Maximum atomic spin moment across films that contain palladium: a targeted search

With LDA in VASP, 8 films that contain palladium are calculated one at a time until a maximum atomic spin moment within 0.10 μB of 3.48 μB is found. Structural relaxation preceded these calculations and was done with PBEsol.

The density of states near the Fermi level of each candidate is known from earlier calculations and is listed below.

| candidate | crystal structure | film | DOS within 0.2 eV of the Fermi level (states/eV per atom) |
|---|---|---|---|
| Co3Ni3Pd2Pt(11-20) | – | 8 Å, Pt at the surface | 1.38 |
| NiPd3(001) | C2/c | 6.6 Å | 1.91 |
| MnPd(110) | CsCl type | 17.4 Å | 0.58 |
| Fe2PdPt(110) | Pmmm | 8.7 Å | 1.00 |
| CoPdGe(100) | P4/nmm | 8.9 Å | 1.01 |
| FePd(10-10) | NiAs type | 9.3 Å | 0.87 |
| Co2Pd7(311) | – | 10 Å, Co at the surface | 1.62 |
| Th5Mn4Pd6Si10(100) | – | 10 Å, Mn at the surface | 0.80 |

Within films that contain palladium, the density of states near the Fermi level and the maximum atomic spin moment have so far tended to move in opposite directions, those with a higher density of states near the Fermi level mostly having a smaller maximum atomic spin moment. This informs the selection. The first candidate is Co3Ni3Pd2Pt(11-20), and its maximum atomic spin moment comes out at 1.93 μB. The result falls short of the target. The next candidate therefore has a lower density of states near the Fermi level: Th5Mn4Pd6Si10(100) (0.80 states/eV per atom), which gives 2.54 μB. Since the value lies below the target, MnPd(110) is chosen for its lower density of states near the Fermi level of 0.58 states/eV per atom. Its result is 3.92 μB. Search concluded without a match. On the results so far and the selection rule, the sought crystal should have a density of states near the Fermi level between 0.58 states/eV per atom and 0.80 states/eV per atom, yet none of the remaining candidates falls within that interval. The closest value obtained was that of MnPd(110), at 3.92 μB.